For Na3In (I4/mmm), the pressure giving a density of states near the Fermi level of 0.512 states/eV per atom, within 0.005 states/eV per atom, was sought. The runs used PBE in SIESTA. Runs were available for 0, 2, 4 and 6 GPa, and only for these.

The search began at 0 GPa, which gave 0.563 states/eV per atom. The value from the first run was too high. That run had used an extreme setting, so all remaining settings lay on one side of it, and 2 GPa came next, giving 0.512 states/eV per atom. With this the target of 0.512 states/eV per atom was met within the tolerance, and the search stopped.